Which biaxial strain in the (001) plane brings the density of YNiBi (half-Heusler) to 9.31 g/cm³, within 0.03 g/cm³? PET-OMat-S+D3(BJ) calculations in UPET give the answer. The only available settings are -2, -1, 0, +1 and +2 %.

Starting at 0 % gives 9.03 g/cm³. The value so far is too low. Since stretching a crystal usually lowers its density, the next run uses −1 %, which gives 9.17 g/cm³. The linear estimate from the last two runs is about −2.0 %, so the next run is at −2 %, the nearest setting: 9.31 g/cm³. The target, 9.31 g/cm³, is reached within tolerance, so the search ends here after three runs.